### Selection of a crystal with a specified density from crystals of space group P3m1

Among 13 crystals of space group P3m1, one with a density of 5.609 g/cm³, within 0.100 g/cm³, was sought. The density was calculated for one candidate at a time with UPET at the PET-MAD-S 1.6+D3(BJ) level. The mean atomic mass, already known for each candidate, is listed in the following table.

```
candidate    mean atomic mass (u)
HgPbS2                     117.98
NaBiSe2                     97.48
TiSnSe4                     80.41
Bi3Te2Se                   160.19
Mg2Cd4TeS5                  65.51
YAgS2                       65.22
Ga2In2TeSe3                 91.70
MgZn3S4                     43.59
ZrSn4Se2S8                  65.37
Al2SeS                      41.25
In2TeSe                    109.05
MgZnAsI                     72.88
ZnCdO2                      52.45
```

The selection is guided by earlier results for crystals of space group P3m1, in which a higher mean atomic mass mostly went with a higher density. The search was started with YAgS2. Its density was found to be 4.714 g/cm³. Since the last result was too low, a candidate with a higher mean atomic mass was taken. For Ga2In2TeSe3 (91.70 u), 5.371 g/cm³ was obtained. A linear estimate from the last two results indicated a mean atomic mass of about 101.29 u. The nearest remaining candidate, NaBiSe2 (97.48 u), yielded 4.955 g/cm³. The result for NaBiSe2 moved away from the target, contrary to the rule of thumb. The mean atomic mass is therefore not the only factor, and the search was continued. A result below the target was obtained, so HgPbS2 was selected, having a higher mean atomic mass of 117.98 u. The calculation gave 6.452 g/cm³. Drawing a straight line through the previous two results pointed to a mean atomic mass of about 106.44 u. Among those left, In2TeSe (109.05 u) was closest. Its result was 5.627 g/cm³. This crystal meets the tolerance and is recorded as the result of the search, which required five runs.